The aim is a crystal among 12 crystals that contain nitrogen whose effective electron mass is 0.219 mₑ, within 0.010 mₑ. The effective electron mass is obtained with WC in FLEUR for one candidate after another. All calculations use crystal structures relaxed previously with PBEsol. The following values of band gap come from earlier calculations on the candidates.

| candidate | structure | band gap (eV) |
|---|---|---|
| Sc6AlInN8 | C2/m | 0.528 |
| ZnAl2SnN4 | Pm | 0.782 |
| InAlN2 | R3m | 0.816 |
| Sc2AlInN4 | R-3m | 1.324 |
| Li4NCl | R-3m | 1.703 |
| YAl2InN4 | C2/m | 1.909 |
| ScInN2 | R-3m | 1.835 |
| GaBPN | P3m1 | 0.442 |
| Sc2GaN3 | Immm | 0.796 |
| Sc4AlInN6 | Cm | 0.787 |
| YAlN2 | P3m1 | 1.761 |
| YGaN2 | P-4m2 | 0.369 |

For crystals that contain nitrogen, earlier results link the band gap to the effective electron mass: where the band gap is larger, the effective electron mass is mostly larger. The choice of candidates follows this.

First, GaBPN is calculated: 0.234 mₑ. The result exceeds the target. YGaN2, whose band gap is smaller at 0.369 eV, follows and gives 0.219 mₑ. The crystal matches the target of 0.219 mₑ. The search ends after two runs.